PBEsol calculations in VASP are used to find the biaxial strain in the (100) plane at which the volume per atom of TiO2 (rutile) equals 10.435 Å³ to within 0.010 Å³. Runs are available at -1.5, -0.75, 0, +0.75 and +1.5 % and at no other settings.

The first run, at +1.5 %, gives 10.486 Å³.

The value obtained so far is too high. Since stretching a crystal usually gives it more volume, the next run uses 0 %, which gives 10.379 Å³.

Drawing a straight line through the last two points puts the target near +0.79 %. We run the closest available setting, +0.75 %, and obtain 10.431 Å³.

The result is close enough to the target of 10.435 Å³, and no further runs are needed.